### Looking among crystals of space group Pm for a set band gap

Aim: among 8 crystals of space group Pm, find one with a band gap of 1.685 eV, within 0.050 eV. Candidates are calculated one by one with r2SCAN in VASP. Relaxation of the structures was done first, with rVV10. Each candidate's mean atomic mass is known beforehand. The values are as follows.

| candidate | mean atomic mass (u) |
|---|---|
| Ge2Sn2TeSe2S | 88 |
| WMoO6 | 47 |
| Hg3SnTe2Se2 | 142 |
| Pb4TeSeS2 | 137 |
| Sn4TeSeS2 | 93 |
| Mn2Ge2TeSe2S | 72 |
| Ge3SnTe2Se2 | 94 |
| MgGeSn2O4 | 50 |

Earlier results for crystals of space group Pm show that those with a higher mean atomic mass mostly have a smaller band gap. This guides the choice here, though the rule is drawn from crystals of space group Pm only.

The search starts with Pb4TeSeS2, whose band gap comes out at 0.628 eV. The result falls short. Choosing a lower mean atomic mass leads to Mn2Ge2TeSe2S (72 u), which gives 0.000 eV. Against the rule of thumb, Mn2Ge2TeSe2S ends up further from the target. Clearly mean atomic mass is not the only factor. The search goes on. Since the value is too low, WMoO6 is chosen for its lower mean atomic mass of 47 u. Its result is 1.704 eV. Having found the crystal that meets the target, the search stops after three runs.